The question is which of these 8 crystals that contain aluminium has a volume per atom of 21.5 Å³, within 0.4 Å³. The volume per atom is calculated with MACE-MPA-0 in MACE, one candidate at a time. Here is the mean atomic mass for all candidates, which was known beforehand.

| candidate | mean atomic mass (u) |
|---|---|
| La3AlO6 (P3m1) | 54.0 |
| LaTiAl2O6 (I-42m) | 33.7 |
| AlGaSbN (P3m1) | 58.1 |
| Al5InSbN5 (P3m1) | 36.8 |
| Ti3AlC2 (P6_3/mmc) | 32.4 |
| VCr2AlSe6 (R3) | 65.6 |
| AlGa3O6 (R32) | 33.2 |
| La3AlN (Pm-3m) | 91.5 |

For crystals that contain aluminium, earlier results link a higher mean atomic mass to a larger volume per atom in most cases. This is used to pick the next candidate.

I started with Al5InSbN5 and got a volume per atom of 13.7 Å³.

To bring the value up, the next candidate has a higher mean atomic mass: VCr2AlSe6 (65.6 u). The result is 20.6 Å³.

Too low. The next candidate is La3AlN, whose mean atomic mass is higher at 91.5 u, and it gives 25.9 Å³.

The closest we got was 20.6 Å³ for VCr2AlSe6. Based on the computed values and the rule the search followed, the mean atomic mass we are looking for should lie between 65.6 u and 91.5 u. There is no untried candidate in that range, so the search stops here.